## Setting the biaxial strain in the (0001) plane to reach a chosen c-axis Drude plasma energy in Ti (hcp)

This section looks at the c-axis Drude plasma energy of Ti (hcp). We look for the biaxial strain in the (0001) plane where it equals 4.101 eV, within 0.005 eV. All runs use PBEsol in the unnamed plane-wave code. The runs are limited to -2.4, -1.6, -0.8 and 0 %.

The first result, at −0.8 %, is 4.054 eV. This is too low. One run does not show which way to go. So we make a second run at −1.6 %. It gives 4.087 eV. We moved in the right direction but did not reach the target. So we continue to −2.4 %. The result is 4.099 eV. This is within the tolerance, and the search is finished.